# Finding the strain along [010] under uniaxial stress at which ThO2 (Pnma) reaches the wanted band gap

The question here is at which strain along [010] under uniaxial stress the band gap of ThO2 (Pnma) reaches 3.977 eV, within 0.020 eV. I answered it with r2SCAN calculations in the unnamed plane-wave code. Keep in mind that we can run it at -2, -1, 0, +1 and +2 %, and at no other setting.

At 0 %, the first calculation gave 4.022 eV. That is too high, and from one run alone it isn't clear which way to go, so the second run was at +2 %. It gave 4.176 eV. The linear estimate from the two latest runs is about −0.6 %. At −1 %, the nearest setting available, the result was 3.941 eV. So no available setting works here. The results for the neighbouring settings −1 % and 0 % bracket 3.977 eV, but both miss the tolerance. −1 % is the closer one, giving 3.941 eV. If we join the two results with a straight line, it reaches 3.977 eV at about −0.6 %.